# A search over the biaxial strain in the (0001) plane for a target mean nearest-neighbour distance of Cd5Se2S3 (R3m)

This search targets a mean nearest-neighbour distance of 2.5370 Å (within 0.0010 Å) for Cd5Se2S3 (R3m) by varying the biaxial strain in the (0001) plane. All runs use Stillinger-Weber in LAMMPS. Calculations were feasible at -1, 0, +1 and +2 % and at no other setting.

The initial run at 0 % gives a value of 2.5432 Å. At this point my result was too high. It is known that stretching a crystal usually moves its atoms apart, so the next setting I chose was -1 %, and it yielded 2.5367 Å. This is close enough to 2.5370 Å to meet the tolerance, and I stopped there. By interpolation between the runs, a value of exactly 2.5370 Å corresponds to roughly -0.95 %.